Finding the biaxial strain in the (001) plane that gives KLaSn2O6 (I-42m) the wanted band gap

At which biaxial strain in the (001) plane does the band gap of KLaSn2O6 (I-42m) reach 1.89 eV, within 0.02 eV? We answer this with calculations using PBEsol in VASP. We can only run the calculations at the following settings: -2.25, -1.5, -0.75 and 0 %. Values in between are not available.

At 0 %, the first calculation gives 1.69 eV. Here is what we know so far: the first run used the end of the range, and its value is too low. The remaining settings all lie on one side of it. Trying -0.75 % next, we get 1.80 eV.

If we draw a straight line through the last two results, it hits the target at about -1.36 %. We run the nearest available setting, -1.5 %, and get 1.89 eV. This falls within the tolerance, so the search is finished.